**Screening crystals that contain cobalt for a given transverse speed of sound**

Target: a transverse speed of sound of 2.850 km/s, within 0.060 km/s, among 10 crystals that contain cobalt. Candidates are computed one by one using SevenNet-l3i5 in SevenNet. The volume per atom of each candidate is known from earlier calculations and listed below.

| candidate | structure | volume per atom (Å³) |
|---|---|---|
| CoCu3Pt3 | Imm2 | 13.482 |
| Cr2CoPb | Heusler | 15.260 |
| Al6Co | I4/mmm | 15.204 |
| Cr3FeCoMoB4 | Pm | 9.294 |
| VCo2PdSi2 | P2_1/m | 12.417 |
| Ba2TaCoO6 | P4/mmm | 13.818 |
| TaVCo6 | P-6m2 | 11.498 |
| CoCuSn8 | C222 | 23.746 |
| Co5Pd3 | Pm | 12.840 |
| CoNi3O6 | R3 | 9.349 |

For crystals that contain cobalt, earlier results mostly pair a larger volume per atom with a lower transverse speed of sound, and this guides the search. The first candidate is CoCuSn8, with a transverse speed of sound of 1.142 km/s. Since the value is too low, we pick Cr2CoPb with its smaller volume per atom (15.260 Å³) and obtain 1.721 km/s. Below the target, hence Cr3FeCoMoB4 next, whose volume per atom of 9.294 Å³ is smaller. Result: 4.178 km/s. A linear estimate from the last two results points to a volume per atom near 12.519 Å³, so we take VCo2PdSi2 (12.417 Å³), the nearest remaining, and get 2.838 km/s. That is within tolerance. This crystal is the one looked for, and the search ends.